We want the strain along [010] under uniaxial stress that brings the net spin moment per atom of MnFe2Pt (Pmm2) to 2.263 μB, with a tolerance of 0.004 μB. To find it, we run calculations with LDA in the unnamed plane-wave code at several settings. The atomic positions and cell shapes were taken from a relaxation with PBE. Keep in mind that results can be obtained for -3, -1.5, 0, +1.5 and +3 % only, so those are the settings we can check.

The first run, at 0 %, gives 2.238 μB.

That is too low. From one run we cannot tell which way to go, so we try +1.5 % next. It gives 2.263 μB.

That is within the tolerance of the target, so no further runs are needed.